# The pressure required for a chosen band gap in NaF (rock salt)

The band gap of NaF (rock salt) depends on the pressure. We seek the setting that gives 6.54 eV, within 0.03 eV, using calculations with LDA in Elk. The geometries were not optimized anew: they had been relaxed beforehand with PBEsol. Runs may be carried out at 0, 1.5, 3, 4.5 and 6 GPa, and at no other settings.

The calculation at 0 GPa, our starting point, gives 5.98 eV. The first run was placed at one end of the range of settings, and its result came out too low. Only settings on one side are left to try, so the search moves to 3 GPa, which gives 6.28 eV.

A straight line through the last two runs reaches the target at about 5.6 GPa. The nearest available setting is 6 GPa, which gives 6.53 eV. This agrees with the target within the tolerance, and the search concludes.